Using VASP with PBE, we search for the share of As replaced by P at which the lattice parameter a of Al2BiAs (R3m) equals 4.243 Å to within 0.005 Å. For this question, results are available only for 0, 25, 50, 75 and 100 %.

At 100 %, the first calculation yields 4.199 Å.

Since the first run sat at an extreme setting and gave too low a value, only one direction is left to search. The next run used 50 %. It gave 4.245 Å.

This is within the tolerance, so the search ends here.